# Pressure and the change in volume per atom of AuBi3 (P4/mmm)

Problem: determine the pressure that gives AuBi3 (P4/mmm) a change in volume per atom of -3.29 % ± 0.20 %. Method: PBEsol, as run in VASP. The setting can take only the values 1, 2, 3 and 4 GPa, and each run uses one of these.

At 3 GPa, the starting point, the result is -4.64 %. With the value below the target and no trend yet known, the next run is at 4 GPa. It yields -5.97 %. A linear estimate gives about 2.0 GPa. The next run uses the nearest available setting, 2 GPa, and yields -3.24 %. This meets the target of -3.29 % within the tolerance. The search is complete.